The target is a band gap of 2.20 eV, within 0.20 eV, among 17 crystals of four elements. The band gap is obtained for one candidate at a time from GLLB-SC calculations in GPAW 26.7.0. The crystal structures used here had previously been relaxed with r2SCAN.

The table below lists the candidates together with their mean atomic masses, which are already known.

| candidate | structure | mean atomic mass (u) |
|---|---|---|
| Zn4TeSe2S | I-42m | 72 |
| Ba2SrTi3O9 | Cmmm | 43 |
| Zn2Cd2TeSe3 | Cm | 90 |
| Cs2NaYCl6 | Fm-3m | 59 |
| AlGaIn2N4 | Pm | 48 |
| Ca2TiSnO6 | P4/mmm | 34 |
| Cs2YAgCl6 | Fm-3m | 68 |
| Mg3Zn3SeS5 | P3m1 | 42 |
| Ba2TiSnO6 | Amm2 | 54 |
| AlGa3As3P | Cm | 61 |
| Li5PS4Cl2 | Amm2 | 22 |
| CsKMgSe2 | P-4m2 | 71 |
| MgScSe2I | I-4m2 | 71 |
| GaInAsP | Pmm2 | 73 |
| HgSn2C3N6 | C2/m | 47 |
| Na2ZnSiO4 | Pc | 25 |
| RbIn2AgBr8 | P-1 | 89 |

Among crystals of four elements, a higher mean atomic mass has mostly gone with a smaller band gap in earlier results, and the search makes use of this.

1. The search begins with MgScSe2I, which gives 3.68 eV.
2. With the value too high, RbIn2AgBr8 is chosen next for its higher mean atomic mass of 89 u. Its result is 2.19 eV.

This identifies the crystal sought, after two runs.